The aim here is to find, among 11 crystals of four elements, one with an effective electron mass of 0.164 mₑ to within 0.040 mₑ. Each candidate is calculated in turn using PBEsol in the unnamed plane-wave code.

The table below summarizes what earlier calculations give for the band gap of each candidate.

```
candidate   structure  band gap (eV)
ZrHf2Si3N8         P1           2.60
Zn2Cd2SeS3        R3m           1.08
Zn6Te2Se3S         P1           0.43
Mg2Zn2SeS3       P3m1           1.79
SrHfAl2O6        Imm2           4.05
Ga2CuPS2        I-4m2           0.42
BaNa2SiSe4      I-42m           2.18
YCdBrO2        P2_1/m           2.34
MgCd5Se3S3       P3m1           0.68
Al2GeO4F2        Pnma           4.23
SrCaZr2O6      P4/mmm           3.30
```

Looking at earlier results for crystals of four elements, a larger band gap usually comes with a larger effective electron mass. The search makes use of this.

The search opens with Zn6Te2Se3S, and its effective electron mass is 0.070 mₑ. The last result is too low, which points to a crystal with a larger band gap. For MgCd5Se3S3, with 0.68 eV, we get 0.099 mₑ. A straight line through the last two results puts the target at a band gap of about 1.24 eV. Of the remaining candidates, Zn2Cd2SeS3 (1.08 eV) comes closest, and it gives 0.119 mₑ. From a linear estimate based on the last two results, the target lies at a band gap of about 1.98 eV. Among those left, Mg2Zn2SeS3 is nearest (1.79 eV) and gives 0.184 mₑ. So this crystal is the one sought, found in four runs.